The aim was a minimum direct gap of 5.514 eV for CaClF (P4/nmm), with a tolerance of 0.010 eV, reached by varying the pressure. All runs were done in VASP at the PBEsol level. Runs were available for 0, 2.5, 5 and 10 GPa, and only for these.

The first run, at 5 GPa, gave 5.388 eV. The first value fell short of the target, and a second run at 2.5 GPa was needed to find the direction. It gave 5.450 eV.

From the last two runs, a linear estimate placed the target near -0.1 GPa. Since 0 GPa was the closest available setting, it was used, giving 5.517 eV. This lay close enough to 5.514 eV, and the search was ended after three runs.